Using MACE with MACE-MPA-0, the search determines the thickness of a film with (110) faces at which the surface energy of CrCo (P4/mmm) equals 2.596 J/m², within a tolerance of 0.010 J/m². Runs are possible only at the following settings: 3.5, 5.2, 6.9 and 8.6 Å.

The first run, at 6.9 Å, gives 2.763 J/m². As the result is too high and the direction of change is not yet known, the workflow tries 8.6 Å next and obtains 2.845 J/m². Reversing the direction of the previous step, which proved wrong, the run at 3.5 Å yields 2.600 J/m². This result lies within the tolerance around the target of 2.596 J/m², so the search stops here after three runs.